The target is a net spin moment per atom of 1.48 μB, within 0.07 μB, among 12 films with (11-20) faces. Calculations with PBE in VASP were done for one candidate at a time. The table below lists the mean nearest-neighbour distance of each candidate, taken from earlier calculations.

| candidate | crystal structure | film | mean nearest-neighbour distance (Å) |
|---|---|---|---|
| MnCrTe2(11-20) | P-3m1 | 6.3 Å | 2.7140 |
| V3Cr2B10(11-20) | – | 8 Å, Cr at the surface | 1.8958 |
| Cr2SbAs(11-20) | P-6m2 | 5.7 Å | 2.5514 |
| CoAg(11-20) | R-3m | 6.8 Å | 2.5052 |
| FeSb(11-20) | NiAs type | 8.0 Å | 2.5600 |
| MnTe(11-20) | NiAs type | 6.3 Å | 2.7114 |
| CoNiPd(11-20) | P3m1 | 3.9 Å | 2.4036 |
| Ni2Pd(11-20) | – | 8 Å, Pd at the surface | 2.4577 |
| EuGe2(11-20) | P6/mmm | 4.4 Å | 2.8015 |
| NiCu(11-20) | R-3m | 6.3 Å | 2.4322 |
| FeCoNi(11-20) | P3m1 | 8.0 Å | 2.3940 |
| CrAuS2(11-20) | R-3m | 7.1 Å | 2.3114 |

In earlier results for films with (11-20) faces, the mean nearest-neighbour distance and the net spin moment per atom mostly rise together, with a larger mean nearest-neighbour distance going with a larger net spin moment per atom, and this guided the choice. The first candidate is V3Cr2B10(11-20), and its net spin moment per atom comes out as 0.17 μB. The result falls short of the target, so CrAuS2(11-20) was chosen for its larger mean nearest-neighbour distance (2.3114 Å). It gives 0.75 μB. Since the result is too low, I moved to Cr2SbAs(11-20), whose mean nearest-neighbour distance is larger at 2.5514 Å, and this gives 1.49 μB. This is close enough to 1.48 μB to meet the tolerance, so this crystal is the one that was wanted.